NbC (rock salt): biaxial strain in the (111) plane required for a target Drude plasma energy

Aim: find the biaxial strain in the (111) plane at which NbC (rock salt) has a Drude plasma energy of 7.470 eV, within 0.009 eV. Calculations with PBEsol in VASP 6.6.1. The calculations can be done at -0.8, 0, +0.8 and +1.6 % and at no other settings.

First run at 0 %: 7.580 eV. Too high. One run does not show which way to go, so a second run at +1.6 %: 7.471 eV. The target was 7.470 eV, and this result is within tolerance. Done.